Finding a crystal with a chosen formation energy among crystals that contain niobium

Which of 14 crystals that contain niobium has a formation energy of -0.408 eV/atom, within 0.100 eV/atom? To answer this, candidates are calculated one after another with LDA in VASP 6.6.1. Values of volume per atom from earlier calculations are collected for all candidates in the following table.

\begin{tabular}{lr}
\hline
candidate & volume per atom (Å³) \\
\hline
Sr2NbPbO6 (Fm-3m) & 14.779 \\
NbCrAlC (P6\_3mc) & 12.367 \\
NbMoO4 (P-42\_1m) & 11.076 \\
Ta3Nb3W2 (Pmmm) & 16.696 \\
ZrHfNb2W2 (Pmma) & 18.309 \\
Zr3NbN4 (P-6m2) & 11.233 \\
ZrNbO4 (P2\_1) & 10.929 \\
Na4TaNb3O12 (Im-3m) & 12.033 \\
TaNbIn2O8 (I-4m2) & 11.949 \\
Nb6AlAu (Pm-3) & 17.058 \\
TaNbSi2 (Pmmm) & 15.198 \\
Hf2TaNbCN3 (P4mm) & 10.906 \\
Nb3Al2W3 (Pmm2) & 15.750 \\
TaNbP2 (P3m1) & 18.465 \\
\hline
\end{tabular}

For crystals that contain niobium, earlier results show that a larger volume per atom mostly goes with a higher formation energy, and the choice of candidates followed this trend.

We start with TaNbIn2O8, which gives a formation energy of -2.366 eV/atom.

This is too low, so a crystal with a larger volume per atom is next: Ta3Nb3W2, whose volume per atom is 16.696 Å³. It gives -0.030 eV/atom.

A linear estimate from the last two results points to a volume per atom of about 15.928 Å³. The closest remaining candidate is Nb3Al2W3, with 15.750 Å³, which gives -0.147 eV/atom.

Too high, so a crystal with a smaller volume per atom is tried: TaNbSi2, at 15.198 Å³, which gives -0.333 eV/atom.

This crystal meets the target within the tolerance, which ended the search after four runs.